Candidates among crystals that contain mercury for a required Debye temperature

A Debye temperature of 246 K, to within 4 K, is sought among 9 crystals that contain mercury. One candidate at a time is calculated with PET-OMAD-S in UPET. The mean nearest-neighbour distance of each candidate is known from earlier calculations and is listed in the following table.

```
candidate          mean nearest-neighbour distance (Å)
ZnHgTeSe (R3m)                                   2.591
CdHgS2 (R3m)                                     2.529
Ba2Hg (I4/mmm)                                   3.509
In2HgSe4 (I-4)                                   2.614
MgHg3Te2S2 (P3m1)                                2.607
ZnCd2Hg2S5 (Cm)                                  2.447
CdHgP4 (F222)                                    2.333
ZnHg3Te2Se2 (Cm)                                 2.609
HgSiN2 (R3m)                                     1.851
```

For crystals that contain mercury, a lower Debye temperature has mostly been found together with a larger mean nearest-neighbour distance in earlier results, and candidates are chosen on this basis.

For ZnHgTeSe, the first candidate, a Debye temperature of 166 K is calculated. Too low a value calls for a smaller mean nearest-neighbour distance, and HgSiN2, with 1.851 Å, is calculated next, yielding 372 K. By a straight line through the last two points, the target lies near a mean nearest-neighbour distance of 2.304 Å. CdHgP4, with 2.333 Å, comes closest and gives 248 K. This crystal is accordingly taken as the one that was looked for, and no further crystals are examined.